The target is a density of 3.04 g/cm³ for V2O3 (R-3m), with a tolerance of 0.03 g/cm³. The pressure is varied, and each setting is calculated with PBEsol in VASP. Only the values 0, 2, 4 and 8 GPa can be sampled in the calculations.

At 0 GPa, the first run gives 2.75 g/cm³.

The last value was too low. It is known that pressure raises the density. This points to 4 GPa as the next setting. The run gave 3.04 g/cm³.

This value is close enough to the target. The search is complete after two runs.